We want to find the strain along [001] under uniaxial stress at which In4Ag3Sn (Pm) has a volume per atom of 22.36 Å³, give or take 0.02 Å³. The runs use PBEsol in VASP. Keep in mind that calculations can be run only at -1, 0, +1 and +2 %, so the answer has to be one of these settings.

We start at +1 % and obtain 22.31 Å³.

The result so far is too low, and stretching a crystal usually gives it more volume. On that basis the search continues with +2 %, which returns 22.39 Å³. The search ends without a match. The target of 22.36 Å³ falls between the results for +1 % and +2 %, which are neighbours among the available settings, yet both miss it by more than the tolerance. Of the two, +2 % comes closest at 22.39 Å³. Interpolating linearly, the target would be reached at about +1.6 %.